## The electron affinity of films with (110) faces: looking for a match

Which of 12 films with (110) faces has an electron affinity of 3.544 eV, within 0.100 eV? The electron affinity is calculated with PBEsol in Quantum ESPRESSO 7.5, one candidate at a time.

Each candidate's band gap is known from earlier work of this kind and is shown in the following table.

```
candidate      crystal structure                     film  band gap (eV)
RbBr(110)              rock salt                    7.3 Å          3.591
AgGaS2(110)                I-42d                   12.0 Å          1.602
MgSe(110)            zinc blende                   10.5 Å          2.669
SnC(110)             zinc blende          3.6 Å, H-capped          2.937
AlP(110)             zinc blende                   11.6 Å          1.139
K2SiF6(110)                Fm-3m                    8.6 Å          6.857
HgTe(110)            zinc blende                   11.5 Å          0.356
ZrSiO4(110)                    –    9 Å, O at the surface          4.290
Mg3Te2Se(110)                  –  12 Å, Se at the surface          0.636
PtSnS4(110)                 Imma                   10.2 Å          0.589
AlN(110)               rock salt                   17.2 Å          1.249
GaCuTe2(110)                   –   8 Å, Te at the surface          0.814
```

For films with (110) faces, earlier work suggests a general tendency: where the band gap is larger, the electron affinity is mostly smaller. The search makes use of this.

The search starts with PtSnS4(110), which gives 5.250 eV. The last result lies above the target, which points to a crystal with a larger band gap. RbBr(110), at 3.591 eV, produces 1.738 eV. A linear estimate from the last two results gives a band gap of about 2.047 eV. AgGaS2(110) is nearest among those left. Its band gap is 1.602 eV, and it gives 4.376 eV. The target should lie near a band gap of 2.229 eV, by a straight line through the last two results. MgSe(110) has 2.669 eV, the nearest value left. The calculation gives 3.534 eV. This crystal fulfils the requirement, and no further candidates need to be examined.